For CdGeP2 (I-42d), the biaxial strain in the (110) plane is varied until the volume per atom is within 0.03 Å³ of 22.83 Å³. The runs use PET-OMAD-S in UPET. The available settings are limited to 0, +0.8, +1.6 and +2.4 %.

The first run, at 0 %, gives 22.12 Å³.

The next run uses +1.6 % and gives 22.58 Å³. It was chosen because the value so far is too low and stretching a crystal usually gives it more volume.

The last two runs define a straight line that meets the target at about +2.47 %. Running at the nearest available setting, +2.4 %, gives 22.82 Å³.

With this result the target of 22.83 Å³ is met within the tolerance, after three runs in total.